Target: a bulk modulus of 39.50 GPa, within 7.00 GPa. Candidates: 12 crystals of three elements. Method: PET-OMat-S in UPET, one candidate per run.

Each candidate has a volume per atom from earlier calculations. These are listed below.

| candidate | structure | volume per atom (Å³) |
|---|---|---|
| Zr5HfN8 | I-4 | 15.90 |
| Ta5W2C7 | R-3m | 11.02 |
| Ge2Sn3C9 | R3m | 12.14 |
| CsCd4P3 | P4/mmm | 27.05 |
| CoNi6Pt | Pmm2 | 11.50 |
| YCdPt | I4mm | 21.49 |
| Si2Ge3Sn3 | Fmm2 | 27.35 |
| Si2Ge3Sn | Cmc2_1 | 24.22 |
| Al2CoNi | Pmm2 | 12.40 |
| K4SeS | R-3m | 36.77 |
| Mg5Te4S | R3m | 32.05 |
| MnGa2Fe | P4/mmm | 13.12 |

Previous results on crystals of three elements indicate that the bulk modulus is mostly lower when the volume per atom is larger. This trend directs the search.

The calculation for Al2CoNi comes first and yields 143.46 GPa. Too high. A crystal with a larger volume per atom is chosen, Si2Ge3Sn (24.22 Å³), and gives 61.70 GPa. Fitting a straight line to the last two points places the target near a volume per atom of 27.43 Å³. Si2Ge3Sn3, with 27.35 Å³, is nearest among those left and yields 50.89 GPa. The last two results define a straight line that reaches the target at a volume per atom of about 30.65 Å³. The next candidate, Mg5Te4S (32.05 Å³), gives 35.79 GPa. This crystal is the one sought, and the search stops after four runs.